# A screen of films with (11-20) faces by ionisation energy

Which of 9 films with (11-20) faces had an ionisation energy of 6.968 eV, within 0.100 eV? The ionisation energy was calculated for one candidate at a time with PBE0@PBE in GPAW. The structures used here had first been relaxed with PBEsol. Previous calculations supplied the starting point, namely the band gap of each candidate, listed here.

<table>
<tr><th>candidate</th><th>crystal structure</th><th>film</th><th>band gap (eV)</th></tr>
<tr><td>In2AsP(11-20)</td><td>R3m</td><td>6.3 Å</td><td>1.667</td></tr>
<tr><td>CdS(11-20)</td><td>wurtzite</td><td>4.1 Å</td><td>4.026</td></tr>
<tr><td>Ga2AsP(11-20)</td><td>P3m1</td><td>5.9 Å</td><td>2.222</td></tr>
<tr><td>CaLiAlF6(11-20)</td><td>P312</td><td>7.5 Å</td><td>9.188</td></tr>
<tr><td>LaAlO3(11-20)</td><td>R-3c</td><td>10.7 Å</td><td>6.236</td></tr>
<tr><td>GaAlN2(11-20)</td><td>P3m1</td><td>7.9 Å</td><td>4.141</td></tr>
<tr><td>LiGaS2(11-20)</td><td>P3m1</td><td>11.4 Å</td><td>3.450</td></tr>
<tr><td>CdSnO3(11-20)</td><td>R-3</td><td>5.5 Å</td><td>3.416</td></tr>
<tr><td>Al2O3(11-20)</td><td>R-3</td><td>9.6 Å</td><td>6.233</td></tr>
</table>

This rule held for films with (11-20) faces in earlier results: those with a larger band gap mostly had a higher ionisation energy. It shaped the order of the search. First came Ga2AsP(11-20), and its ionisation energy turned out to be 6.203 eV. The value was too low, pointing to a larger band gap. The next candidate, LiGaS2(11-20) with 3.450 eV, gave 6.980 eV. With that result, the search had found its crystal after two runs.